**Pb4SeS3 (Pmmm): setting the lattice parameter a through the choice of share of S replaced by Te**

To find the share of S replaced by Te at which Pb4SeS3 (Pmmm) has a lattice parameter a of 4.58 Å (within 0.01 Å), I ran a series of SevenNet-0 calculations in SevenNet. No settings other than 0, 33.3, 66.7 and 100 % can be used for the runs.

At 66.7 %, the calculation gives 4.50 Å. Because the result is too low and the trend is not yet known, I ran a second calculation at 33.3 %. The result was 4.38 Å. Drawing a straight line through the two most recent points puts the target near 89 %, so the next run is at 100 %, the closest setting available, and it yields 4.58 Å. The result is within the tolerance, which ends the search after three runs.